The task is to find an elastic constant C44 of 61.50 GPa, within 8.00 GPa, among 11 crystals of space group P-4m2. Candidates are calculated one at a time using PET-OMat-S in UPET. Below is the volume per atom of each candidate, as obtained in earlier calculations.

```
candidate	volume per atom (Å³)
FeNi3PtIr3	13.0
Hf2CoPd3Si4	15.2
FeNi3CuPt3	13.0
SnC3	10.4
MgSnN2	14.3
V2Cu3Ir3	13.2
Si7Sn	22.1
SiC3	8.1
GeC3	8.7
YGaN2	15.0
In2SbP	31.3
```

In earlier results for crystals of space group P-4m2, the volume per atom and the elastic constant C44 mostly moved in opposite directions, with a larger volume per atom matching a lower elastic constant C44. This informs which candidate comes next.

We begin with V2Cu3Ir3, which gives 87.45 GPa. Since the value is above the target, we turn to Hf2CoPd3Si4, with a larger volume per atom of 15.2 Å³. It returns 68.80 GPa. This crystal falls within the tolerance and is therefore the match. The search took two runs.